At which biaxial strain in the (001) plane does the volume per atom of HgCl2 (Pnma) reach 29.603 Å³, within 0.020 Å³? Calculations with vdW-DF2 in VASP answer this. Runs are available only at -1, -0.5, 0, +0.5 and +1 %.

At 0 %, the first result is 29.758 Å³.
It is known that stretching a crystal usually gives it more volume. The value so far being too high, -0.5 % was chosen next and gave 29.676 Å³.
A linear estimate from the last two results puts the target near -0.95 %. The closest setting is -1 %, which gives 29.605 Å³.
The value is close enough to the target, so no further run is needed. The search took three runs.